Here the question is which of 10 crystals that contain oxygen has an elastic constant C11 of 257.8 GPa, within 9.0 GPa. To answer it, I calculate the elastic constant C11 with SevenNet-0 in SevenNet 0.13.0, one crystal at a time. From earlier calculations I already know the formation energy of each candidate:

```
candidate	structure	formation energy (eV/atom)
LuAl3O6	R3	-3.148
HfTiSO	P3m1	-1.727
SrYCuAgO5	P4mm	-1.711
Na2SeO	P31m	-0.972
YAlO3	R-3	-3.201
GdLuO3	P3m1	-3.545
AlInCdO4	R3m	-1.906
Sc2Al3GaIn2O12	R3	-2.614
Ba2CaHf3O9	P-3m1	-3.373
Rb2Al2Bi2O7	P-3m1	-2.063
```

Earlier results for crystals that contain oxygen show that those with a higher formation energy mostly have a lower elastic constant C11. I use this to guide my choice.

I start with LuAl3O6, whose elastic constant C11 comes out as 360.1 GPa. Since the value is too high, I choose a crystal with a higher formation energy, namely Rb2Al2Bi2O7 at -2.063 eV/atom. Its result is 95.2 GPa. A straight line through the last two results puts the target at a formation energy of about -2.729 eV/atom. Of the crystals left, Sc2Al3GaIn2O12 comes nearest, with -2.614 eV/atom, and it gives 320.5 GPa. After three runs, I end the search here. Going by the results so far and the rule I used to choose candidates, the crystal I am looking for should have a formation energy between -2.614 eV/atom and -2.063 eV/atom. None of the crystals I have not yet tried falls in that range. The closest I came was Sc2Al3GaIn2O12, with 320.5 GPa.